The goal is a volume per atom of 20.4 Å³, within 0.1 Å³, for AlGa3AsP3 (R3m), and the setting we vary is the biaxial strain in the (11-20) plane. All runs use PET-OMat-S+D3(BJ) in UPET 0.3.1. Only the settings -4.5, -3, -1.5 and 0 % are available for runs, so the search is limited to these.

The first run, at 0 %, gives 20.8 Å³. Our current value is too high. Physics points the way here: stretching a crystal usually gives it more volume. Following that, we moved to -1.5 % and obtained 20.4 Å³. This meets the tolerance, and the search is finished.